## Which of the crystals that contain tin has the wanted effective electron mass

This entry looks for an effective electron mass of 0.10 mₑ, to within 0.02 mₑ, among 11 crystals that contain tin, calculating one candidate at a time with PBEsol in VASP. Earlier calculations already give the band gap of every candidate, listed below.

| candidate | structure | band gap (eV) |
|---|---|---|
| ZrHf6SnO16 | Amm2 | 3.922 |
| Hf2SiSnO8 | Immm | 2.049 |
| HfZn4SnO8 | F-43m | 0.978 |
| SnSe2 | Fdd2 | 0.990 |
| HfSn2O6 | P-3m1 | 1.518 |
| Hf3Si2Ge2SnO16 | C2 | 3.112 |
| Cd3SnTeSe3 | P3m1 | 0.485 |
| KLaHfSnO6 | P4mm | 2.928 |
| HfSnPb2O6 | I4/m | 2.301 |
| Lu2Sn2O7 | C2/m | 2.580 |
| Ba3Sn2B6O16 | P-1 | 2.897 |

Earlier results for crystals that contain tin show that those with a larger band gap mostly have a larger effective electron mass. This guides the choice among the candidates. First candidate: KLaHfSnO6, with an effective electron mass of 0.37 mₑ. The result lies above the target, so the search moves to a smaller band gap. Hf2SiSnO8, at 2.049 eV, gives 0.39 mₑ. Hf2SiSnO8 moves the value away from the target, contrary to the rule of thumb. The band gap alone does not decide the outcome, so the search continues. With the value too high, HfZn4SnO8 comes next for its smaller band gap of 0.978 eV, and it gives 0.21 mₑ. With the value too high, Cd3SnTeSe3 comes next for its smaller band gap of 0.485 eV, and it gives 0.11 mₑ. Found it. This crystal meets the tolerance after four runs.